The task was to find the strain along [010] under uniaxial stress that brought the uniaxial stress of SiGe5N8 (Pm) to 2.0 GPa, within 0.4 GPa. Calculations were done with PBEsol in Quantum ESPRESSO. Runs were possible only at -1, -0.5, +0.5 and +1 %.

The search began at -1 %, with a result of -4.0 GPa. The result so far was too low. It is known that more stretching needs more tensile stress, so +0.5 % was chosen next and gave 1.9 GPa. The value was within the tolerance, which ended the search.